Search among crystals that contain tellurium for a set band gap

Question: which of 11 crystals that contain tellurium has a band gap of 0.482 eV, within 0.040 eV? The band gap is calculated for one candidate at a time, with PBE in GPAW 26.7.0.

Listed here: volume per atom for every candidate, taken from earlier calculations.

| candidate | structure | volume per atom (Å³) |
|---|---|---|
| Ba4TeS3 | Pm-3m | 36.5 |
| Na2Bi2Te3Se | Imm2 | 31.8 |
| MgCd3Te4 | Cm | 35.5 |
| Ga2HgTe4 | I-4 | 33.6 |
| NaCuTe | P4/nmm | 23.1 |
| Fe3TeO6 | R3 | 11.4 |
| GeSnTeS | Cm | 27.0 |
| HfSiTe4 | Cmc2_1 | 30.7 |
| Mg5HgTe3S3 | P3m1 | 29.0 |
| Na3AsTe4 | P-42_1c | 31.2 |
| Mo2TeS3 | Ima2 | 20.2 |

Choice of candidate uses a trend from earlier results: among crystals that contain tellurium, those with a larger volume per atom mostly have a larger band gap.

1. Starting with Mo2TeS3, the band gap comes out at 0.000 eV.
2. To bring the value up, Mg5HgTe3S3 is chosen (volume per atom 29.0 Å³, larger). Result: 0.484 eV.

Close enough to 0.482 eV, so this crystal is the answer. Stopped after two runs.